Calculations with PBE in GPAW are used to identify which of 11 crystals of three elements has an effective electron mass of 0.612 mₑ, within 0.020 mₑ. The candidates are treated one at a time. Prior to these calculations, all structures were relaxed with rev-vdW-DF2.

For each candidate, the band gap has been obtained in earlier calculations. These values are as follows.

```
candidate	structure	band gap (eV)
Sb2TeO2	R3m	0.334
WMoTe4	P-6m2	0.738
Ga2PCl	P-6m2	0.936
Ge2NF	Pmn2_1	0.627
Al2PN	P-6m2	0.408
Ge3SnSe4	P-1	0.670
Ge3SnSe4	Cm	0.708
SrSnS3	R3m	0.334
Ge3SnSe4	Cc	0.687
Ge3SnCl8	P-6m2	2.018
CdPbBr4	P2/m	2.664
```

For crystals of three elements, earlier results indicate that the effective electron mass is mostly larger where the band gap is larger. The choice of the next candidate follows this.

The search begins with Sb2TeO2, which gives 0.332 mₑ.

Since the value is too low, a candidate with a larger band gap follows, namely WMoTe4 with 0.738 eV. The calculation gives 0.464 mₑ.

A straight line through the last two results puts the target at a band gap of about 1.191 eV. Ga2PCl comes nearest among those left, at 0.936 eV. It gives 0.802 mₑ.

After three runs, no crystal satisfying the criterion has been found. The results obtained and the rule that directed the search indicate a band gap in the range from 0.738 eV to 0.936 eV for the wanted crystal. No candidate that has not yet been tried lies in this range. The nearest value recorded is 0.464 mₑ, for WMoTe4.